Here is how I found the biaxial strain in the (001) plane at which Cs2YAgCl6 (Fm-3m) has an in-plane stress of 0.6 GPa, to within 0.1 GPa. All runs were done with LDA in CP2K 2026.2. I should add that I can only run the calculations at -2, -1, +1 and +2 % and at nothing in between.

The first setting was −2 %, with a result of −1.6 GPa. Since the value was too low and more stretching needs more tensile stress, the sensible next step was +1 %. It gave 0.6 GPa. Since this lies within the tolerance, the search was complete after two runs.